My goal was to find, among 10 crystals that contain selenium, one whose density comes to 4.22 g/cm³ within 0.10 g/cm³. I ran PET-OMat-S calculations in UPET 0.3.1 for one candidate at a time. For guidance I used the known mean atomic mass of each candidate, given in this table.

| candidate | structure | mean atomic mass (u) |
|---|---|---|
| FeCo2Se4 | C2/m | 70 |
| Hg3Pb2SeS4 | Imm2 | 122 |
| Cd4Te2SeS | Amm2 | 102 |
| ZrHfSiSe6 | P3m1 | 86 |
| Mg4Zn4Se3S5 | R3m | 47 |
| Ti2SeS | Pmc2_1 | 52 |
| Zn3Sn5SeS7 | P3m1 | 68 |
| TiSeSN2 | I-4m2 | 37 |
| Cd2TeSe | P6_3mc | 108 |
| Ga4Ag2As2Se3S | C2 | 76 |

I chose with one rule in mind: for crystals that contain selenium, earlier results show the mean atomic mass and the density mostly rise together, so a higher mean atomic mass points to a higher density.

First up was Cd2TeSe, at 5.42 g/cm³. Too high. Next I took ZrHfSiSe6, whose mean atomic mass is lower (86 u), and got 6.58 g/cm³. The result for ZrHfSiSe6 moved away from the target, against the rule of thumb, so the mean atomic mass clearly isn't all that counts. I carried on with the search. Since the result is too high, TiSeSN2 is chosen next for its lower mean atomic mass of 37 u. Its calculated value is 4.27 g/cm³. So this one fits, and I did not need to look further.